Using WC in FLEUR, we calculate the minimum direct gap of 12 crystals that contain niobium one by one until one reaches 3.9 eV within 0.1 eV. The crystal structures stem from an earlier PBE relaxation.

For every candidate, we know the mean atomic mass in advance, as the table shows.

| candidate | mean atomic mass (u) |
|---|---|
| K2TaNbO6 (Fm-3m) | 44.80 |
| KNaTaNbO6 (Pmmm) | 43.19 |
| KNbO3 (R3m) | 36.00 |
| NbBiO4 (Cmmm) | 60.98 |
| NbInPb2O6 (P4/mmm) | 71.81 |
| Li2TaNbO6 (R-3) | 38.37 |
| NbAlO4 (P-4m2) | 30.65 |
| KNaNbSbO6 (F-43m) | 37.27 |
| LiNbO3 (R-3) | 29.57 |
| TaNb3N4 (Pmm2) | 64.46 |
| NbAlFe2 (Heusler) | 57.89 |
| Nb2O5 (C2/c) | 37.97 |

The choice follows a trend in earlier results for crystals that contain niobium: a higher mean atomic mass usually comes with a smaller minimum direct gap.

The first candidate is Li2TaNbO6, and its minimum direct gap comes out as 2.9 eV.

The result falls short of the target. We therefore pick LiNbO3, whose mean atomic mass is lower at 29.57 u, and obtain 3.9 eV.

With this result the search finds its crystal and stops after two runs.